The aim is to find the strain along [010] under uniaxial stress at which BaCSNCl (P2_1/m) has a mean nearest-neighbour distance of 2.0133 Å to within 0.0008 Å, using PET-OMat-S+D3(BJ) in UPET. The settings open to us are limited to -1.5, 0, +1.5 and +3 %.

Starting at -1.5 %, we obtain 2.0002 Å. At this stage the value is too low. Given that stretching a crystal usually moves its atoms apart, the next setting is 0 %, at 2.0065 Å. Drawing a straight line through the last two results suggests about +1.6 %. The nearest setting we can use is +1.5 %, giving 2.0118 Å. The result moved towards the target without reaching it. Going further, to +3 %, gives 2.0158 Å. The search ends without a match. The results for +1.5 % and +3 %, which are neighbours, bracket 2.0133 Å, yet both fall outside the tolerance. +1.5 % comes closest with 2.0118 Å. Linear interpolation puts the target at about +2.1 %.